The task is to find the biaxial strain in the (001) plane at which LaAlO3 (cubic perovskite) has a strain normal to the plane of 0.763 %, to within 0.100 %. The calculations use revPBE+D3(BJ) in CP2K. The runs were limited to -2, -1, +1 and +2 %, and any answer has to be chosen from among these settings.

We begin at -2 %, where the calculation gives 1.475 %. The value so far is too high. Since a crystal that is stretched in a plane usually gets thinner across it, the next setting to try is -1 %, which gives 0.723 %.

That result is close enough to the target of 0.763 %, and no further runs are needed. An interpolation between the runs puts the exact value of 0.763 % at about -1.05 %.